The search described here concerns the biaxial strain in the (100) plane at which the band gap of In8TeSe6S (Cm) attains 0.99 eV, allowing a deviation of 0.03 eV. It relies on calculations with r2SCAN, run in the unnamed plane-wave code. The calculations rest on crystal structures obtained beforehand by relaxation with r2SCAN+D3(BJ). Calculations can be performed only at the following settings: -1.6, -0.8, 0, +0.8 and +1.6 %.

An initial calculation at 0 % yields 0.83 eV. This value is too low, and a single run does not indicate in which direction to proceed. A second run is therefore made at −1.6 %, giving 1.15 eV. Drawing a straight line through the two most recent runs gives an estimate of about −0.80 %. Of the available settings, −0.8 % lies nearest, and the run there gives 1.00 eV. This value lies within the tolerance, and the search concludes.

The table that follows lists each run in the order in which it was made.

| strain (%) | band gap (eV) |
|---|---|
| 0 | 0.83 |
| −1.6 | 1.15 |
| −0.8 | 1.00 |